Uniaxial strain along z and the shortest interatomic distance of Si (diamond)

This section asks one question. What uniaxial strain along z gives Si (diamond) a shortest interatomic distance of 2.337 Å, within 0.001 Å? Runs with r2SCAN in the unnamed code settle it. Only the settings -3, -2.5, -1.5 and 0 % are available for runs.

A first run at 0 % gives 2.357 Å. The value so far is too high. It is known that stretching a crystal usually moves its atoms apart. The next run therefore used −2.5 % and gave 2.338 Å. This is within the tolerance, and the search ends.